Suppose we need Si5SnN8 (Pm) with a lattice parameter b of 2.982 Å, within 0.007 Å. Which share of Si replaced by Ge achieves this? Calculations with PET-OMAD-S+D3(BJ) in UPET 0.3.1 will tell. Calculations are available only at the following settings: 0, 40, 60, 80 and 100 %.

Starting at 100 %, the calculation yields 3.122 Å. Here the first result is too high, and it came from an extreme setting. That leaves settings on one side only. Taking 60 % next, we obtain 3.063 Å. Fitting a straight line to the last two results puts the target at roughly 5 %. Running at 0 %, the nearest setting, gives 2.979 Å. We have reached the target of 2.982 Å within the tolerance, so we stop.